**Screening crystals that contain zirconium by band gap**

We look for a band gap of 1.4 eV, within 0.1 eV, among 9 crystals that contain zirconium, calculating one candidate at a time with MS2 in GPAW.

We start from the formation energy values of the candidates, which come from earlier calculations:

```
candidate                  formation energy (eV/atom)
ZrMnIrGe (F-43m)                              −0.5108
Zr3Al3NiCu2 (P-62m)                           −0.5543
ZrN (rock salt)                               −1.8808
Zr3Al3Cu2Pt (P-62m)                           −0.6859
Zr3Al3Cu2Rh (P-62m)                           −0.6162
ZrGaAu (half-Heusler)                         −0.6347
ZrRhAs (half-Heusler)                         −1.0443
PbZrO3 (cubic perovskite)                     −2.4769
ZrO2 (P4_2/nmc)                               −3.5515
```

For crystals that contain zirconium, earlier results suggest that the band gap is mostly smaller when the formation energy is higher. We let this guide the search.

The calculation for ZrGaAu, the first candidate, gives 0.7 eV.

Since the value is too low, the next candidate has a lower formation energy: ZrRhAs with −1.0443 eV/atom, giving 1.3 eV.

That is close enough to the target of 1.4 eV, so this crystal is the answer.